The question is at which isotropic strain the volume per atom of ZnS (rock salt) comes to 16.45 Å³, within 0.01 Å³. It is settled by PBEsol calculations run in the unnamed plane-wave code. We can run at -2.9, -1.15, 0, +1.39 and +1.44 %, nothing in between.

First run at -1.15 % gives 15.26 Å³.
Current result too low, and a stretched lattice has more volume per atom, so the search moves to 0 %. Result: 15.80 Å³.
A straight line through the last two runs reaches the target at about +1.384 %. The nearest available setting is +1.39 %, which gives 16.46 Å³.
Close enough to 16.45 Å³, and the search stops here.